For SnO2 (rutile), I look for the biaxial strain in the (001) plane at which the band gap comes to 1.59 eV, within 0.03 eV, using LDA in CP2K 2026.2. Keep in mind that the setup allows -4.5, -3, -1.5 and 0 % and nothing else.

Starting at -3 %, I get a value of 1.41 eV.
The value lies below the target. To find the direction, I add a run at 0 %, which gives 1.08 eV.
Going by a straight line through the last two points, the target lies at about -4.6 %. So I take -4.5 %, the nearest setting, which gives 1.58 eV.
That is within the tolerance, and the search stops here.